The task is to find, among 15 crystals that contain mercury, a crystal whose elastic constant C12 is 53.2 GPa to within 0.9 GPa. I run Stillinger-Weber calculations in LAMMPS 22 Jul 2025 for one candidate after another.

I start from the mean nearest-neighbour distance of each candidate, known from earlier calculations:

| candidate | structure | mean nearest-neighbour distance (Å) |
|---|---|---|
| Hg7Se2S5 | I-4m2 | 2.5533 |
| CdHg3TeS3 | P3m1 | 2.5607 |
| Zn3Hg3Te5Se | P3m1 | 2.6538 |
| ZnCd2HgSe4 | P-4m2 | 2.5653 |
| CdHg4Te4Se | I-4 | 2.7235 |
| Zn2CdHgSe2S2 | P3m1 | 2.4287 |
| Hg5TeSe2S2 | R3m | 2.5969 |
| Zn2Cd2HgS5 | R3m | 2.4123 |
| Cd2HgSeS2 | I-4m2 | 2.5501 |
| Zn5HgTeSe5 | P3m1 | 2.4830 |
| Hg4SeS3 | P3m1 | 2.5459 |
| Zn5HgTe5S | P3m1 | 2.5783 |
| Hg5TeS4 | I-4m2 | 2.5654 |
| Cd3Hg3TeS5 | P3m1 | 2.5487 |
| CdHg4Te5 | I-4m2 | 2.7982 |

For crystals that contain mercury, earlier results suggest that the elastic constant C12 is mostly lower where the mean nearest-neighbour distance is larger. I let this guide the search.

For Cd2HgSeS2, the first crystal I calculate, the result is 31.8 GPa.

The result lies below the target. Next I take Zn2Cd2HgS5, with a smaller mean nearest-neighbour distance of 2.4123 Å, and obtain 53.0 GPa.

That matches the target of 53.2 GPa, and I stop after two runs.